**Selecting from films that contain oxygen by electron affinity**

The task was to identify, among 11 films that contain oxygen, a crystal with an electron affinity of 3.44 eV ± 0.09 eV. I calculated candidates one by one using rSCAN in GPAW 26.7.0. Before these calculations, I relaxed all structures with PBEsol. From earlier calculations I already have the band gap for every candidate, as shown in the following table.

| candidate | crystal structure | film | band gap (eV) |
|---|---|---|---|
| GaInCu2O4(10-10) | P-3m1 | 5.4 Å | 0.7 |
| AlGaO3(100) | C2/m | 5.8 Å | 3.8 |
| HfO2(100) | P4_2/nmc | 10.7 Å | 4.3 |
| TiO2(100) | P4_2/mnm | 11.5 Å | 2.5 |
| LiAlO2(001) | P4_12_12 | 9.4 Å | 4.5 |
| Al2O3(001) | C2/m | 10.9 Å | 3.4 |
| ZnO(001) | rock salt | 4.3 Å | 1.3 |
| GaInO3(0001) | R-3 | 18.8 Å | 2.3 |
| Ga2O3(0001) | R-3c | 6.7 Å | 3.8 |
| Sc2GaInO6(10-10) | P-3m1 | 11.7 Å | 2.5 |
| Lu2O3(0001) | P-3m1 | 17.2 Å | 4.4 |

For films that contain oxygen, earlier results show that a larger band gap mostly goes with a smaller electron affinity, and I choose the next candidate on that basis.

1. My first calculation was for LiAlO2(001). It gave 2.20 eV.
2. Since the value falls short of the target, I took Al2O3(001), whose band gap is smaller at 3.4 eV. The result was 3.53 eV.

This crystal is the one I was looking for.